We sought the biaxial strain in the (0001) plane at which the mean nearest-neighbour distance of Al3GaO6 (R3) reaches 1.8888 Å, within 0.0030 Å, using PBE calculations in VASP 6.6.1. Runs are available at -2.4, -1.2, 0, +1.2 and +2.4 % and at no other settings.

A calculation at +1.2 % gives a value of 1.9006 Å. Because stretching a crystal usually moves its atoms apart, a result that is too high points towards -1.2 %. The calculation at that setting gives 1.8736 Å. A straight line through the last two runs reaches the target at about +0.2 %. The nearest available setting is 0 %, which gives 1.8868 Å. This lies within the tolerance, and the search ends here.